### Crystals with the rock-salt structure: crystal with a given volume per atom

We seek, among 15 crystals with the rock-salt structure, one whose volume per atom is 21.440 Å³ within 1.000 Å³, calculating the volume per atom of one candidate at a time with LAK in VASP 6.6.1. Candidates and their known mean atomic mass:

| candidate | mean atomic mass (u) |
|---|---|
| PbS | 119.63 |
| YSb | 105.33 |
| LaN | 76.46 |
| KI | 83.00 |
| PbO | 111.60 |
| PdSb | 114.09 |
| ScP | 37.97 |
| PbTe | 167.40 |
| SrSe | 83.30 |
| BaO | 76.66 |
| MoC | 53.98 |
| GeC | 42.32 |
| FeO | 35.92 |
| BiTe | 168.29 |
| PbSe | 143.09 |

The choice is guided by earlier results for crystals with the rock-salt structure, in which those with a higher mean atomic mass mostly also have a larger volume per atom. For LaN, the first candidate, the volume per atom is 19.160 Å³. Below the target, so the choice moves to a higher mean atomic mass. SrSe (83.30 u) gives 31.606 Å³. The result exceeds the target. Next: BaO, whose mean atomic mass is lower (76.66 u). Result: 21.971 Å³. This meets the target of 21.440 Å³, so the search ends with this crystal.